Target: a band gap of 5.406 eV for GaHO2 (Pnma), within 0.009 eV. I vary the strain along [010] under uniaxial stress and calculate with HSE06@PBE, using GPAW. All structures had been relaxed with PBEsol first. Only -0.75, 0, +0.75 and +1.5 % can be computed, so I stay with those.

I start at +0.75 %. It gives 5.300 eV. The result is too low. With only one point I do not know which way to move, so I run 0 %: 5.362 eV. The last two points, joined by a straight line, put the target near -0.53 %. Closest available: -0.75 %. It gives 5.401 eV. This is close enough to 5.406 eV. The search ends after three runs.